### Lattice parameter c of TaWN2 (P-6m2) as a function of share of N replaced by O

We asked at which share of N replaced by O the lattice parameter c of TaWN2 (P-6m2) reaches 5.8550 Å, to within 0.0030 Å, and answered this with PBE calculations in VASP. Only the settings 0, 5.56, 12.5 and 25 % are accessible in these calculations.

Starting at 5.56 %, we obtain 5.8461 Å. This lies below the target. To learn in which direction the value changes, a second run was made at 25 %, giving 6.7114 Å.

Since the target falls between the values at 5.56 % and 25 %, we chose 12.5 %, which lies between them. This gives 5.8534 Å. The result falls within the tolerance, which completes the search after three runs.